The search concerns Sb (Pm-3m): which pressure gives a volume per atom of 28.4 Å³, within 0.1 Å³? It is carried out with WC in Quantum ESPRESSO 7.5. Calculations are possible at 0, 1.5, 3, 4.5 and 6 GPa and at no other setting.

The search begins at 6 GPa, which gives 26.6 Å³. The value so far is too low. Since pressure lowers the volume per atom, 4.5 GPa was run next. It gave 27.1 Å³. A linear estimate from the last two runs puts the target near 0.6 GPa. The closest setting available is 0 GPa, which gives 29.0 Å³. A straight line through the last two runs reaches the target at about 1.4 GPa. The nearest available setting, 1.5 GPa, gives 28.3 Å³. This is close enough to the target. The search was completed in four runs.